The aim is to find the strain along [001] under uniaxial stress at which ZrTiTe4 (P2/m) has a volume per atom of 28.62 Å³, to within 0.03 Å³. Each trial setting is calculated with r2SCAN+D3(BJ) using VASP. Runs are available at -2, -1, 0, +1 and +2 % and at no other settings.

Starting at 0 %, we get a result of 28.80 Å³. The value obtained so far is too high. Since stretching a crystal usually gives it more volume, the next run uses -1 %, which gives 28.63 Å³. That is within the tolerance, and the search stops here, after two runs in total.